**Search over share of Se replaced by S for a chosen lattice parameter b of ZrSnSe4 (single layer)**

Runs with PET-MAD-S 1.6 in UPET are used to find the share of Se replaced by S at which ZrSnSe4 (single layer) reaches a lattice parameter b of 6.5771 Å. A deviation of up to 0.0100 Å is accepted. Calculations are available only at 0, 25, 50, 75 and 100 %.

At 75 %, the first run gives 6.4420 Å. The value so far is below the target. The direction of change is not yet known. A second run at 25 % gives 6.5705 Å. The tolerance is met. The search took two runs in total.